Which of 12 crystals of space group P3m1 has a maximum zone-centre phonon frequency without LO shift of 666.6 cm⁻¹, within 20.0 cm⁻¹? This is answered by calculating the maximum zone-centre phonon frequency without LO shift of one candidate at a time, with PET-OMat-S in UPET 0.3.1. Listed below is the mean nearest-neighbour distance for each candidate, known from calculations carried out earlier.

```
candidate    mean nearest-neighbour distance (Å)
MgGa2AgGe2                                2.7333
MnFeNi9Pt                                 2.4979
Mg2Cd2HgTe5                               2.8465
Ge5Sn2C                                   2.4176
Al3GaIn2P6                                2.4122
Cd4Hg2Se5S                                2.6631
Hg3SeS2                                   2.6135
Ta3Mo3Si2C4                               2.2465
HgPbTeSe                                  2.8495
Al2GaIn3N6                                1.9950
YScGaN3                                   2.2646
Li3Au5                                    2.7364
```

Among crystals of space group P3m1, earlier results suggest that the maximum zone-centre phonon frequency without LO shift mostly falls as the mean nearest-neighbour distance rises. The search uses this to choose the next candidate.

Hg3SeS2 is calculated first, with a result of 251.7 cm⁻¹.

That is below the target. The next candidate therefore has a smaller mean nearest-neighbour distance: Al2GaIn3N6, at 1.9950 Å, which gives 751.3 cm⁻¹.

The last result is too high, so a crystal with a larger mean nearest-neighbour distance is next: Ta3Mo3Si2C4, whose mean nearest-neighbour distance is 2.2465 Å. It gives 652.9 cm⁻¹.

The search stops here, since this crystal is the one that was looked for.